Which of these 13 crystals with the wurtzite structure has a band gap of 5.510 eV, give or take 0.200 eV? We go through them one by one, computing the band gap with HSE06+D3(BJ) in VASP. The starting point is a set of structures relaxed with PBE, a different method from the one behind these results. Each candidate's mean atomic mass is already available, as listed here:

```
candidate  mean atomic mass (u)
GaAs                      72.32
GaP                       50.35
ZnSe                      72.18
LiCl                      21.20
AuI                      161.94
CuI                       95.22
GaN                       41.87
CuCl                      49.50
BAs                       42.87
AlN                       20.49
AgI                      117.39
LiI                       66.92
CdSe                      95.69
```

For crystals with the wurtzite structure, earlier results show that the mean atomic mass and the band gap mostly move in opposite directions, with a higher mean atomic mass going along with a smaller band gap, and that guides the search.

First up is GaN, which gives 2.972 eV. The value is too low. The next choice is therefore AlN, which has a lower mean atomic mass of 20.49 u, and its result is 5.409 eV. With that result, close to 5.510 eV, this crystal is the one the search was looking for.